Target: a density of 4.61 g/cm³ ± 0.01 g/cm³ for Sn4SeS7 (P3m1). Runs with PET-OMat-S+D3(BJ) in UPET 0.3.1 vary the strain along [0001] under uniaxial stress until the target is met. Runs are possible only at 0, +1.5, +3 and +4.5 %.

Starting at 0 %, the calculation returns 4.67 g/cm³. The current result is too high. It is known that stretching a crystal usually lowers its density. This points to +1.5 %, which gives 4.61 g/cm³. This lies within the tolerance, so the search ends after two runs.